A search of crystals that contain nitrogen by longitudinal speed of sound

Which of 11 crystals that contain nitrogen has a longitudinal speed of sound of 7.85 km/s, within 0.10 km/s? To find out, I calculated the longitudinal speed of sound for one candidate at a time. I used PET-MAD-S 1.6 in UPET. The table below lists the volume per atom of each candidate. These values come from earlier calculations.

```
candidate         volume per atom (Å³)
HfTi2VN4 (Pmm2)                    9.8
AlN (rock salt)                    8.2
Y2Sc2InN5 (Immm)                  13.0
ZrHf2C2N (I4mm)                   12.4
Nb3VC2N2 (P-6m2)                  12.3
TiN (rock salt)                    9.5
In4AsPN2 (P-42m)                  20.7
Al2Ga3InN6 (Cm)                   11.7
Zr2Hf2CN3 (R-3m)                  12.1
Ti2VMoN4 (Cm)                      9.4
AlGa4As3N2 (R3m)                  17.6
```

Earlier results for crystals that contain nitrogen show a trend. Those with a larger volume per atom mostly have a lower longitudinal speed of sound. We use this to guide the choice. I started with In4AsPN2. The calculation gives 4.76 km/s. The result falls short of the target. The next crystal needs a smaller volume per atom. Y2Sc2InN5 fits this with 13.0 Å³. Its result is 7.59 km/s. From the last two results, a straight line points to a volume per atom near 12.3 Å³. Among those left, Nb3VC2N2 has the closest value, 12.3 Å³. The calculation gives 7.21 km/s. For Nb3VC2N2, the value went further from the target. This does not fit the rule of thumb. The volume per atom alone does not decide the result. I continued the search. Since the value is too low, the search moves to a smaller volume per atom. The next candidate is HfTi2VN4, with 9.8 Å³. It gives 7.92 km/s. The result lies within the tolerance. This crystal is the answer, found after four runs.